Setting the biaxial strain in the (001) plane to reach a chosen mean nearest-neighbour distance in InPt5P (P4/mmm)

At which biaxial strain in the (001) plane does the mean nearest-neighbour distance of InPt5P (P4/mmm) come to 2.5457 Å? We accept results within 0.0020 Å. The calculations use MACE-MPA-0 in MACE. The runs are limited to -1.5, -0.75, 0, +0.75 and +1.5 %.

At 0 %, the first run gives 2.5558 Å. The value so far is too high. We know that stretching a crystal usually moves its atoms apart. So the next run used -1.5 %. It gave 2.5335 Å. The last two runs give a linear estimate of about -0.68 %. The nearest available setting is -0.75 %. It gives 2.5445 Å. This is within the tolerance, and the search is finished.

The next table shows every run in the order it was done.

| strain (%) | mean nearest-neighbour distance (Å) |
|---|---|
| 0 | 2.5558 |
| -1.5 | 2.5335 |
| -0.75 | 2.5445 |